At what biaxial strain in the (100) plane does the band gap of TaNb2VO10 (Amm2) reach 1.88 eV, within 0.01 eV? Calculations with PBE in CP2K 2026.2 answer this. Before these calculations, each structure was relaxed with PBEsol. The choice of setting is limited to -1, 0, +1 and +2 %.

The first run, at +1 %, gives 1.73 eV. The result lies below the target. Which way to move is not yet clear, so a second run follows at +2 %. It gives 1.64 eV. By a linear estimate, the target lies at about -0.7 %. The closest available setting is -1 %, and it gives 1.88 eV. That is within the tolerance, so no further run is needed. Total: three runs.